# Finding the biaxial strain in the (001) plane that gives ThLaW2B8 (Amm2) a chosen in-plane stress

The aim is to find the biaxial strain in the (001) plane at which ThLaW2B8 (Amm2) has an in-plane stress of -4.4 GPa, within 0.4 GPa. The runs use SevenNet-0 in SevenNet 0.13.0. The possible settings are -1.5, -0.75, +0.75 and +1.5 %. Values between them were not calculated.

The first run, at +1.5 %, gives 3.7 GPa. The result so far was too high. Since more stretching needs more tensile stress, the next run used -0.75 %. It gave -2.0 GPa.

A linear estimate from the last two runs puts the target near -1.70 %. The closest setting is -1.5 %, which gives -4.4 GPa. The value is within the tolerance of the target, so the search stopped.